The aim is to find the strain along [001] under uniaxial stress at which Sc3AlN4 (Cmmm) has a volume per atom of 10.79 Å³, within 0.01 Å³. Method: PBE in SIESTA. The search is limited to -1, 0, +1 and +2 %, as runs at other settings are not possible.

The search starts at +2 %, with a result of 10.97 Å³.
So far the result is too high. Because stretching a crystal usually gives it more volume, the search moves to 0 %, which gives 10.85 Å³.
A linear estimate from the last two runs puts the target near -1.0 %. The closest setting, -1 %, gives 10.79 Å³.
That result is close enough to 10.79 Å³. The search stops after three runs.